The question is which of 14 crystals that contain zinc has a minimum direct gap of 1.98 eV to within 0.10 eV. The minimum direct gap is obtained candidate by candidate from HSE06@PBE calculations in GPAW. The crystal structures had been relaxed beforehand with a different method, r2SCAN.

For each candidate, the mean atomic mass is known in advance, as the following table shows.

| candidate | mean atomic mass (u) |
|---|---|
| CaZn3O4 (Cm) | 37.5 |
| Zn3SeS2 (Imm2) | 56.5 |
| MgZnS2 (Cm) | 38.5 |
| Rb4ZnAsP (R3m) | 73.3 |
| Zn2BeTeS2 (Imm2) | 55.2 |
| Zn6Te5S (P31m) | 88.5 |
| Zn5PbSe6 (P3m1) | 84.0 |
| ZnCdTe2 (R3m) | 108.2 |
| Li6ZnS4 (P6_3mc) | 21.4 |
| Mg2Zn2Se3S (Pm) | 56.0 |
| ZnAg2HgAs2S6 (P1) | 68.7 |
| RbZn2BCl2O3 (R32) | 38.4 |
| NaZnCO3F (P-6m2) | 23.9 |
| Zn2CdSe3 (Cmc2_1) | 80.0 |

Among crystals that contain zinc, a higher mean atomic mass has mostly gone together with a smaller minimum direct gap in earlier results. This trend, which we apply only within crystals that contain zinc, guides our choice.

The search starts with Li6ZnS4, for which the result is 4.06 eV. That is too high, so the next candidate should have a higher mean atomic mass: Zn3SeS2, with 56.5 u, which gives 2.84 eV. Drawing a straight line through the last two results, we expect the target near a mean atomic mass of 81.2 u. The closest remaining candidate is Zn2CdSe3 (80.0 u), which yields 1.96 eV. Zn2CdSe3 meets the target of 1.98 eV with 1.96 eV, after three runs.